Candidates come from a set of 10 crystals that contain tungsten, and rev-vdW-DF2 calculations in VASP give the formation energy of each in turn until one reaches -0.45 eV/atom, within 0.03 eV/atom.

From earlier calculations, the mean nearest-neighbour distance of every candidate is already known:

\begin{tabular}{lr}
\hline
candidate & mean nearest-neighbour distance (Å) \\
\hline
ZrWSn2S4 (P-6m2) & 2.5265 \\
NbReW2Se8 (Pmm2) & 2.5428 \\
NbWSe4 (P-3m1) & 2.5760 \\
PtW2Te4Se2 (P3m1) & 2.6548 \\
W3MoTe2Se6 (P-6m2) & 2.5804 \\
PdWSeS3 (P3m1) & 2.4327 \\
TiW3Si5 (Cm) & 2.6239 \\
Nb2W2SeS7 (P3m1) & 2.4562 \\
WMo2O6 (P3m1) & 2.0411 \\
W4Te5Se3 (P3m1) & 2.6469 \\
\hline
\end{tabular}

For crystals that contain tungsten, earlier results indicate that the mean nearest-neighbour distance and the formation energy mostly rise together. The search therefore picks candidates by their mean nearest-neighbour distance.

For the first candidate, NbReW2Se8, the calculation yields a formation energy of -0.61 eV/atom. This is too low, so the next candidate has a larger mean nearest-neighbour distance: W3MoTe2Se6, at 2.5804 Å. It gives -0.44 eV/atom. The search therefore ends with this crystal as the one sought.